**The biaxial strain in the (001) plane needed for a chosen volume per atom in Pt2SiGe (Pmc2_1)**

Target: a volume per atom of 16.36 Å³ for Pt2SiGe (Pmc2_1), with a tolerance of 0.04 Å³. We vary the biaxial strain in the (001) plane and calculate each case with PBE in VASP. Only -3, -1.5, 0, +1.5 and +3 % are possible settings for a run here.

The first calculation is at 0 %, and it gives 16.16 Å³.

We are too low at the moment. We know that stretching a crystal usually gives it more volume. That points to +3 %, which gives 16.63 Å³.

A linear estimate through the last two runs points to about +1.3 %. We run the nearest setting, +1.5 %, and obtain 16.38 Å³.

This is close enough to 16.36 Å³, within the tolerance. The search ends after three runs.